The strain along [100] under uniaxial stress is sought at which the minimum direct gap of SiGe3O8 (P2) comes to 1.868 eV, within 0.010 eV. The minimum direct gap is calculated with LDA in GPAW 26.7.0. Structures: relaxed with PBE before these calculations. The admissible settings are 0, +1.5, +3 and +4.5 %, and no others.

First result, at 0 %, is 1.894 eV.

Since the first run already sat at an end of the range and came out too high, every remaining candidate lies on one side of it. Next: +3 %. Result: 1.780 eV.

Target bracketed by 0 % and +3 %. Next: +1.5 %, giving 1.869 eV.

This is within the tolerance, and the search ends.